### Search over pressure for a set density of Na2Cd3Te4 (P-43m)

Search for the pressure that brings the density of Na2Cd3Te4 (P-43m) to 5.149 g/cm³, within 0.010 g/cm³, using PBEsol calculations in VASP. We are restricted to 0, 0.5, 1 and 1.5 GPa. Any other setting cannot be run.

Starting at 0.5 GPa gives 4.997 g/cm³. The result is too low, and pressure raises the density. Moved to 1 GPa accordingly, which gives 5.074 g/cm³. The last two runs, joined by a straight line, meet the target at roughly 1.49 GPa. Using 1.5 GPa, the nearest available, gives 5.147 g/cm³. That meets the target of 5.149 g/cm³ within tolerance. No further runs needed.